Search over strain along [111] under uniaxial stress for a given volume per atom of LaAlO3 (cubic perovskite)

Using VASP with TPSS, a series of runs is made to locate the strain along [111] under uniaxial stress at which the volume per atom of LaAlO3 (cubic perovskite) matches 10.79 Å³ to within 0.02 Å³. Runs may be carried out at -4.5, -3, -1.5 and 0 %, and at no other settings.

At 0 %, the starting point, the result is 10.90 Å³.

It is known that stretching a crystal usually gives it more volume. With the present value too high, the search therefore moves to −1.5 %, which returns 10.80 Å³.

This is within tolerance of the target, so the search ends here.